TaSiC2 (P6_3mc) and the biaxial strain in the (0001) plane needed for a target mean nearest-neighbour distance

This search asks which biaxial strain in the (0001) plane gives TaSiC2 (P6_3mc) a mean nearest-neighbour distance of 1.9680 Å, to within 0.0008 Å. Each step is a PBEsol calculation in GPAW 26.7.0. We can compute the crystal only at 0, +0.75, +1.5 and +2.25 %.

The first run, at 0 %, gives 1.9569 Å. The current value is too low. It is known that stretching a crystal usually moves its atoms apart, so the search shifts to +1.5 % and finds 1.9681 Å. That is within the tolerance, so the search stops here. Between the runs, an interpolation puts the exact target of 1.9680 Å at about +1.487 %.